Calculations with PBEsol in VASP are used to find out at which share of Hf replaced by Ti the lattice parameter c of Zr3Hf3N4 (Cm) equals 5.386 Å, to within 0.002 Å. Calculations are possible at 0, 33.3, 66.7 and 100 %. Settings in between these values are not covered.

The starting point is 33.3 %, and the result there is 5.450 Å. This is above the target, and a single run does not show which way to move, so a second run is made at 66.7 %. It gives 5.391 Å. Since the result moved toward the target but fell short, the next setting is 100 %, further in the same direction. It gives 5.386 Å. This result is within the tolerance, so the search ends here.

Each run mentioned above is summarised in the table that follows, in the order it was made.

| share replaced (%) | c (Å) |
|---|---|
| 33.3 | 5.450 |
| 66.7 | 5.391 |
| 100 | 5.386 |